For La2MnNiS6 (Fm-3m), the pressure is varied until the volume per atom comes to 18.377 Å³, within 0.060 Å³. The calculations use PBEsol in VASP 6.6.1. The available settings are 0, 2.5, 5 and 7.5 GPa, and runs at any other setting are not possible.

Run 1, at 2.5 GPa: 17.982 Å³. The result so far is too low, and pressure lowers the volume per atom. This points to 0 GPa. Result: 18.415 Å³. This is within the tolerance, and the search ends after two runs. An interpolation between the runs gives about 0.22 GPa for exactly 18.377 Å³.